Using PBEsol in VASP, we calculate the formation energy of 14 crystals that contain vanadium one after another until one reaches -0.72 eV/atom within 0.07 eV/atom.

The table below lists the mean atomic mass of each candidate, which is known beforehand.

```
candidate,mean atomic mass (u)
V6PdPt (Pm-3),76
VPtSiGe (Pm),87
TaVB4 (Pmma),46
Li8VO6 (R-3),13
V2NiO6 (C2/m),29
ScV2N2Cl (P-6m2),35
Nb7V (P2/m),88
VCo2Si (Heusler),49
VCoSn (half-Heusler),76
V3CN2 (Amm2),32
HfNb2VN4 (Pmm2),59
TiVW2S8 (Cmm2),60
NbVC (P2_1/m),52
Ta2NbVC2 (P3m1),88
```

The choice follows a trend from earlier results for crystals that contain vanadium: those with a higher mean atomic mass mostly show a higher formation energy.

A first calculation for V3CN2 gives -0.84 eV/atom. To bring the value up, we select ScV2N2Cl, whose mean atomic mass of 35 u is higher, and obtain -1.22 eV/atom. With ScV2N2Cl, the result moves the wrong way, against the rule of thumb. This means mean atomic mass does not account for everything, and we go on with the search. Being below the target, this points to a crystal with a higher mean atomic mass, and VCo2Si, at 49 u, yields -0.49 eV/atom. A linear estimate from the last two points suggests a mean atomic mass near 45 u. The closest remaining candidate is TaVB4, at 46 u, giving -0.73 eV/atom. This crystal meets the requirement, and no further candidates need checking.